Target: a minimum direct gap of 4.68 eV for MgAl2O4 (Imma), within 0.02 eV, to be reached by adjusting the biaxial strain in the (010) plane. Runs use PBE+D3(BJ) in VASP. Before these runs, all structures were relaxed using PBE. The settings open to us are limited to -1.2, 0, +1.2 and +2.4 %.

The first run, at 0 %, gives 4.54 eV.

That is too low, and one run does not show which way to go, so a second run is made at -1.2 %. It gives 4.67 eV.

This is within the tolerance, so the search ends.